Calculations with PET-MAD-S 1.6 in UPET 0.3.1 are made one candidate at a time, to find which of 8 crystals of space group P4/mmm that contain silicon has a Young's modulus of 78 GPa, within 3 GPa. Previous calculations supply the mean nearest-neighbour distance for all of the candidates, collected here.

| candidate | mean nearest-neighbour distance (Å) |
|---|---|
| ZrSiN2 | 2.233 |
| TiNbSi2 | 2.545 |
| ZrHfSi2 | 2.674 |
| Sr6SiSN2 | 2.732 |
| BaAl4Si3 | 2.666 |
| TaNbSi2 | 2.556 |
| LuIn2Si | 2.998 |
| Mg4SiGe | 2.745 |

Among crystals of space group P4/mmm that contain silicon, a larger mean nearest-neighbour distance has mostly gone together with a lower Young's modulus in earlier results, and that pattern guides the search.

The search starts with ZrSiN2, which gives 255 GPa. Above the target, then. Next in line is Mg4SiGe, chosen for its larger mean nearest-neighbour distance of 2.745 Å, and it gives 112 GPa. Since the value is above the target, LuIn2Si follows, its mean nearest-neighbour distance of 2.998 Å being larger. It returns 80 GPa. This is the crystal the search was looking for, found after three runs.